At what pressure does the lattice parameter c of MnFe2Ni9 (Cmmm) reach 3.53 Å, within 0.01 Å? Calculations with MEAM in LAMMPS answer this. Each run must use one of the listed settings. These are 0, 3, 6 and 9 GPa.

Run one is at 0 GPa. It yields 3.55 Å.

Our value is too high. Because pressure usually shortens the lattice parameters, the search moves toward 3 GPa. That run gives 3.53 Å. This is within the tolerance. The search ends.